Using PBE in VASP 6.6.1, we look for the biaxial strain in the (100) plane at which the mean nearest-neighbour distance of LaCoSO2 (Pmm2) comes to 2.085 Å, with a tolerance of 0.001 Å. Only the settings -3, -2, -1 and 0 % are open to us for calculations.

We start at 0 % and obtain 2.093 Å.

The current value is too high, and stretching a crystal usually moves its atoms apart. The next setting is therefore −2 %. It returns 2.083 Å.

Since the results at −2 % and 0 % bracket the target, we choose −1 %, which lies between them, and obtain 2.088 Å.

The search ends here without a setting that works. Between −2 % and −1 % the result crosses 2.085 Å, but both values fall outside the tolerance. Of the two, −2 % comes closest with 2.083 Å. A straight line between them hits the target at roughly −1.6 %.